The mean nearest-neighbour distance of Na3ClO (Pm-3m) depends on the biaxial strain in the (001) plane, and the task is to find the setting at which it equals 2.390 Å within 0.003 Å. All calculations use LDA in VASP 6.6.1. Only the settings -2, -1, 0, +1 and +2 % are available for the runs.

The first calculation, at 0 %, gives 2.375 Å.

So far the value is too low. Since stretching a crystal usually moves its atoms apart, the next setting should lie on the side that corrects this, and +1 % was chosen. It gave 2.382 Å.

Drawing a straight line through the last two runs places the target near +2.1 %. The closest setting that can be used is +2 %, and there the result is 2.390 Å.

This result lies close enough to the target, so no further runs are needed.